# Tuning BiSbTe3 (R3m) to a target volume per atom by way of the pressure

Target: a volume per atom of 30.31 Å³ for BiSbTe3 (R3m), within 0.20 Å³, to be reached by adjusting the pressure. Runs use PBEsol in VASP 6.6.1. Calculations are available at 0, 2, 4, 6 and 8 GPa and at no other settings.

The first run, at 0 GPa, gives 31.27 Å³. Pressure lowers the volume per atom. With the current value too high, that points to 2 GPa, which gives 30.27 Å³.

Close enough to 30.31 Å³, and the search stops here. By interpolation between the runs, the setting for exactly 30.31 Å³ is about 1.92 GPa.